**Tuning the mean nearest-neighbour distance of ReB2 (P6_3/mmc) by pressure**

The mean nearest-neighbour distance of ReB2 (P6_3/mmc) is to reach 1.9271 Å, within 0.0010 Å, by choice of the pressure. Runs use LDA in GPAW. No settings other than 0, 2, 4 and 8 GPa are available for runs.

At 0 GPa the result is 1.9377 Å.

The current value is too high. It is known that pressure usually brings the atoms closer together. The next setting is therefore 4 GPa, giving 1.9309 Å.

By a straight line through the last two runs, the target lies near 6.2 GPa. At 8 GPa, the nearest available setting, the result is 1.9244 Å.

Between the neighbouring settings 4 GPa and 8 GPa the result passes 1.9271 Å without either coming within the tolerance. The nearest result is 1.9244 Å, for 8 GPa. A straight line between the two gives the target at about 6.3 GPa.